This search looks for the strain along [0001] under uniaxial stress that brings the density of SiC (wurtzite) to 3.182 g/cm³, to within 0.006 g/cm³, using PBEsol in VASP. Runs are available at -2.4, -1.2, 0, +1.2 and +2.4 % and at no other settings.

Starting at 0 %, the calculation returns 3.214 g/cm³. It is known that stretching a crystal usually lowers its density. Since the value found so far is too high, the search shifts accordingly to +1.2 %, where the result is 3.183 g/cm³. The result sits close enough to the target to count as a hit, and the search finishes after two runs.